# Exercise: setting the density of states near the Fermi level of ReMo3Te8 (Pmm2) by changing the share of Te replaced by Sb

Here the task is to tune the share of Te replaced by Sb until the density of states near the Fermi level of ReMo3Te8 (Pmm2) is 0.46 states/eV per atom, within 0.01 states/eV per atom. The runs are done with rVV10 in the unnamed plane-wave code. The settings you can choose from are 0, 3.12, 6.25 and 12.5 %, and nothing in between can be run.

Our first run is at 3.12 %. The result is 0.33 states/eV per atom. We are below the target. To find out which direction helps, we run at 12.5 % as well, which gives 0.54 states/eV per atom.

A straight line through the last two runs reaches the target at about 8.9 %. The nearest available setting is 6.25 %, which gives 0.46 states/eV per atom. With 0.46 states/eV per atom at 6.25 %, the target of 0.46 states/eV per atom is met after three runs.